This search asks which biaxial strain in the (0001) plane gives TaWMo2Se8 (P-6m2) a density of 8.26 g/cm³, within 0.02 g/cm³. The calculations are done with PBE+D3(BJ) in VASP 6.6.1. Runs can be done at -2.4, -1.6, -0.8 and 0 %, but not at any setting in between or beyond.

At 0 %, the first result is 8.16 g/cm³.

The value we have is too low, and we know that stretching a crystal usually lowers its density. That points us to −0.8 %. This run gives 8.26 g/cm³.

That falls close enough to 8.26 g/cm³, and the search is done.